Among 9 crystals that contain zinc, one with a formation energy of −2.5852 eV/atom within 0.0200 eV/atom is searched for. Each candidate is calculated in turn with PBEsol using VASP. Known values of the mean atomic mass for all candidates are as follows.

```
candidate   structure  mean atomic mass (u)
Ca3ZnO4         Pm-3m                 31.20
ZnCd4Se5        I-4m2                 90.99
MgZnAg2       Heusler                 76.36
ZnPbS2            R3m                 84.17
ZnAu2SnTe4      I-42m                136.05
Sc2ZnPd       Heusler                 65.43
ZnAlSbTe          R3m                 85.43
MgZnAsCl         P3m1                 50.01
ZnHgPbSe3        P3m1                118.35
```

Among crystals that contain zinc, a higher mean atomic mass has mostly been found together with a higher formation energy in earlier calculations, and the search is guided accordingly.

First, ZnCd4Se5 is calculated. Its formation energy is −0.5712 eV/atom.

This is too high, so a crystal with a lower mean atomic mass is taken next: Ca3ZnO4, with 31.20 u. It gives −2.5821 eV/atom.

The search among the crystals ends here, since this one fulfils the condition.